Among 9 crystals of the Cu3Au type, one is sought whose Young's modulus equals 41.1 GPa within 9.0 GPa. The candidates are calculated one after the other with r2SCAN in VASP 6.6.1. The mean nearest-neighbour distance of each candidate is known from earlier calculations and is listed below.

| candidate | mean nearest-neighbour distance (Å) |
|---|---|
| Pt3Sn | 2.849 |
| MgGa3 | 2.932 |
| Pt3Pb | 2.897 |
| ScPt3 | 2.817 |
| Mn3Fe | 2.443 |
| FeCo3 | 2.500 |
| Pt3Ge | 2.783 |
| Cd3Ni | 2.921 |
| CaTl3 | 3.414 |

Among crystals of the Cu3Au type, the Young's modulus has in earlier results mostly fallen as the mean nearest-neighbour distance rises, and the search is guided accordingly.

Starting with Cd3Ni, the calculated Young's modulus is 78.5 GPa. The result lies above the target. The next choice is therefore MgGa3, whose mean nearest-neighbour distance of 2.932 Å is larger. Its result is 38.8 GPa. This crystal is therefore the one sought, and the search ends.